The question here is at which biaxial strain in the (10-10) plane the volume per atom of Al2O3 (R-3c) reaches 8.689 Å³, within 0.009 Å³. We answer it with PBEsol calculations in VASP 6.6.1. The settings we can run are 0, +0.5, +1 and +1.5 %, and those are the only ones available to us.

Starting at 0 %, we get 8.564 Å³. The value so far is too low. We know that stretching a crystal usually gives it more volume, so the next setting should be on the side this points to. That is +1 %, and it gives 8.686 Å³. This is close enough to 8.689 Å³, and we can stop after two runs.